Crystals that contain yttrium with a prescribed band gap

The question is which of 8 crystals that contain yttrium has a band gap of 0.887 eV, within 0.100 eV. The band gap is calculated with PBEsol in VASP, one candidate at a time.

For each candidate the formation energy is known from earlier calculations and appears in the following table.

\begin{tabular}{lrr}
\hline
candidate & structure & formation energy (eV/atom) \\
\hline
YMg2PC & P4mm & -0.4695 \\
Y2ZnS4 & spinel & -1.7012 \\
YScGa2N4 & P4mm & -1.0034 \\
CaY2TeSe3 & Pm & -1.8067 \\
YSc2GaN4 & P1 & -1.4714 \\
YAsO4 & I4\_1/amd & -2.4773 \\
Y2ScAlN4 & P-42m & -1.4572 \\
LaY5Nb2O14 & C2/m & -3.4656 \\
\hline
\end{tabular}

Since earlier results for crystals that contain yttrium mostly pair a higher formation energy with a smaller band gap, the search is steered accordingly.

The search starts with YSc2GaN4, which gives 0.647 eV.

This result is too low, so a crystal with a lower formation energy is taken next: Y2ZnS4, with a formation energy of −1.7012 eV/atom. It gives 0.510 eV.

Against expectation from the formation energy, the result for Y2ZnS4 lies further from the target. Further candidates follow. Since the result is too low, CaY2TeSe3 is taken next, with its lower formation energy of −1.8067 eV/atom. It gives 0.889 eV.

With this value inside the tolerance, the search is complete after three runs.